Strain along [001] under uniaxial stress needed for a given density of NbNi3 (I4/mmm)

For NbNi3 (I4/mmm), the strain along [001] under uniaxial stress is adjusted until the density comes to 8.958 g/cm³, within 0.005 g/cm³. The density is calculated with PET-OMat-S in UPET. Runs are available only at -2, -1, 0, +1 and +2 %.

Run one is at 0 % and gives 9.011 g/cm³. So far the result is too high. Because stretching a crystal usually lowers its density, the search moved to +2 %. That run gave 8.955 g/cm³.

This is within the tolerance of the target, so the search stops. Interpolation between the runs puts an exact 8.958 g/cm³ at about +1.89 %.